## Finding the pressure that gives Y3TaO7 (Cmcm) the wanted volume per atom

Using PET-OMat-S+D3(BJ) in UPET 0.3.1, I search for the pressure at which the volume per atom of Y3TaO7 (Cmcm) equals 12.579 Å³, within 0.050 Å³. For this question, I am limited to 0, 4, 8 and 16 GPa.

I start with a run at 0 GPa and obtain 13.187 Å³.
My result is too high at this point. Since pressure lowers the volume per atom, the next setting should be 8 GPa. It gives 12.612 Å³.
This is within the tolerance, so the search ends here.